Which of 12 crystals that contain aluminium has a formation energy of −0.36 eV/atom, within 0.04 eV/atom? The formation energy is calculated with PET-OMAD-S+D3(BJ) in UPET, one candidate at a time.

Each candidate's volume per atom is already known from past calculations. The table gathers them in one place.

```
candidate   structure  volume per atom (Å³)
Al3InAs2P2       Fmm2                  22.1
AlGaIn4N6          Pm                  13.7
Al3SbP2          P3m1                  22.4
GaAlN2             Cm                  10.7
ScAlIn2N4          Cm                  13.5
GaAlSb2           R3m                  27.9
Al2S3              Cc                  20.1
YSc2AlN4         Cmmm                  11.0
Sc2AlInN4        P3m1                  13.2
Al4SbAs2P       P-42m                  23.0
GaAlN2           R-3m                   8.7
Al5GaSb2P4         Cm                  22.3
```

For crystals that contain aluminium, the volume per atom and the formation energy tend to rise together. Earlier results show that a larger volume per atom mostly means a higher formation energy. The search follows that hint. First up is Al2S3, with a result of −1.13 eV/atom. The result is too low. The next pick is Al4SbAs2P, with a larger volume per atom of 23.0 Å³. It returns −0.28 eV/atom. A straight line through the last two results puts the target at a volume per atom of about 22.7 Å³. Of the candidates left, Al3SbP2 comes nearest, at 22.4 Å³. It gives −0.29 eV/atom. The result is too high. The next pick is Al3InAs2P2, with a smaller volume per atom of 22.1 Å³. It returns −0.36 eV/atom. That result is close enough to the target of −0.36 eV/atom. The search ends with this crystal.